Looking through crystals of space group R3m for the right maximum zone-centre phonon frequency without LO shift

Using MACE with MACE-MPA-0, I went through 16 crystals of space group R3m one at a time to find one with a maximum zone-centre phonon frequency without LO shift of 527.61 cm⁻¹, within 20.00 cm⁻¹. Here is the known mean atomic mass for every candidate:

```
candidate     mean atomic mass (u)
TaNb3C3                       70.8
Al2Ga3As2N3                   45.5
ZrVC2                         41.5
ZnCdO2                        52.4
Ga7SbAs3N3                    62.6
Ti2NiPtGe2                    82.5
HfTaAl4C5                     47.9
Al2In3As4P                    72.9
Ga7As3PN3                     56.1
SiGe9                         68.2
Al5P4N                        27.3
CoNi3Ag4                      83.3
GdAgS2                        82.3
HfV4CN4                       45.0
GeSnC3                        45.5
Ta2Ni3Ru2Si8                  64.3
```

For crystals of space group R3m, previous results show the maximum zone-centre phonon frequency without LO shift is mostly lower where the mean atomic mass is higher. We use this to pick the next candidate.

First candidate: HfTaAl4C5. Its maximum zone-centre phonon frequency without LO shift comes out at 712.47 cm⁻¹.

Too high. Going to a higher mean atomic mass, I picked SiGe9 (68.2 u), which gives 345.18 cm⁻¹.

A linear estimate from the two most recent results suggests a mean atomic mass of approximately 58.1 u. The nearest remaining candidate is Ga7As3PN3, with 56.1 u, which yields 472.63 cm⁻¹.

The last two results, joined by a straight line, point to a mean atomic mass of about 50.9 u. Among the candidates left, ZnCdO2 is nearest, with 52.4 u, and gives 516.73 cm⁻¹.

This result fits, so this crystal is the answer and the search ends.